A crystal with a chosen elastic constant C11 among crystals that contain oxygen

We looked for a crystal among 10 crystals that contain oxygen whose elastic constant C11 is 69.1 GPa, within 5.0 GPa, calculating one candidate at a time using SevenNet-l3i5 in SevenNet. Previous calculations already provide the formation energy for all candidates. They are collected in the table.

```json
[
  {"candidate": "CaTeO4", "structure": "I4_1/a", "formation energy (eV/atom)": -1.730},
  {"candidate": "Rb2Sn2O5", "structure": "P4/mmm", "formation energy (eV/atom)": -1.458},
  {"candidate": "La5YO9", "structure": "P3m1", "formation energy (eV/atom)": -3.433},
  {"candidate": "Al4CdSnO8", "structure": "F-43m", "formation energy (eV/atom)": -2.340},
  {"candidate": "LaAlPbO4", "structure": "I4mm", "formation energy (eV/atom)": -2.562},
  {"candidate": "ScInCdO4", "structure": "R3m", "formation energy (eV/atom)": -2.059},
  {"candidate": "HfPbO3", "structure": "cubic perovskite", "formation energy (eV/atom)": -2.547},
  {"candidate": "ScAgO2", "structure": "R-3m", "formation energy (eV/atom)": -2.284},
  {"candidate": "Mg2ZrHfO6", "structure": "P4/mmm", "formation energy (eV/atom)": -2.516},
  {"candidate": "Ag2O", "structure": "Pn-3m", "formation energy (eV/atom)": -0.094}
]
```

The choice is guided by earlier results for crystals that contain oxygen. In these, crystals with a higher formation energy mostly have a lower elastic constant C11. Starting with Rb2Sn2O5, the calculated elastic constant C11 is 145.9 GPa. That is too high, so a crystal with a higher formation energy comes next: Ag2O, with a formation energy of -0.094 eV/atom. It gives 70.7 GPa. That matches the target of 69.1 GPa, and the search ends with this crystal.